The mean nearest-neighbour distance of ZrTi3N4 (C2/m) as a function of the strain along [001] under uniaxial stress

Our aim is a mean nearest-neighbour distance of 2.1117 Å for ZrTi3N4 (C2/m), within 0.0004 Å, by choosing the strain along [001] under uniaxial stress. We find the right setting through PBE calculations done with Quantum ESPRESSO. Calculations can be run only at the settings -1.5, -0.75, 0, +0.75 and +1.5 %.

A first run at 0 % gives a value of 2.1158 Å. We know that stretching a crystal usually moves its atoms apart. With the current value too high, this points to −1.5 % as the next setting, and the run there gives 2.1117 Å. This value is close enough to the target, so the search is finished.